The question is at which number of layers the effective hole mass of MgCl2 (CdI2 type) reaches 0.854 mₑ, within 0.200 mₑ. I approached it with rev-vdW-DF2 calculations in VASP 6.6.1. Please keep in mind that only 1, 2, 3 and 4 layers can be computed. Intermediate settings are not accessible.

At 2 layers, the calculation gives 5.080 mₑ. Because the result is too high and the trend is not yet known, I ran a second calculation at 4 layers. The result was 5.532 mₑ.

Since the previous step went the wrong way, 1 layer was tried next and gave 0.955 mₑ. This agrees with 0.854 mₑ within the tolerance, so no further runs are needed.

For reference, the table below lists all runs described above, in the order in which they were made.

| layers | hole mass (mₑ) |
|---|---|
| 2 | 5.080 |
| 4 | 5.532 |
| 1 | 0.955 |